The task is to find which of 10 crystals of space group P3m1 has an effective electron mass of 1.1 mₑ, within 0.1 mₑ. The effective electron mass is calculated for one candidate at a time with PBEsol in VASP 6.6.1. Earlier calculations provide the band gap for every candidate, as given in the following table.

```json
[
  {"candidate": "SrAlSnH", "band gap (eV)": 0.6},
  {"candidate": "MgZnAsI", "band gap (eV)": 0.4},
  {"candidate": "HfSi2SnO8", "band gap (eV)": 3.0},
  {"candidate": "ScBi3O6", "band gap (eV)": 1.5},
  {"candidate": "Al3As2P", "band gap (eV)": 1.3},
  {"candidate": "AlGaIn6N8", "band gap (eV)": 0.3},
  {"candidate": "Zn3BeO4", "band gap (eV)": 1.2},
  {"candidate": "K10Au2AsP3", "band gap (eV)": 0.5},
  {"candidate": "CuSbS2", "band gap (eV)": 0.3},
  {"candidate": "SiGeSn2O8", "band gap (eV)": 1.8}
]
```

Among crystals of space group P3m1, a larger band gap has in earlier results mostly gone with a larger effective electron mass, and the selection is made accordingly. The search began with CuSbS2. Its effective electron mass came out as 0.2 mₑ. Too low. Following the rule of thumb, HfSi2SnO8 was chosen next for its larger band gap of 3.0 eV, and it gave 1.1 mₑ. The result matches the target of 1.1 mₑ, so this is the crystal that was looked for. The search took two runs.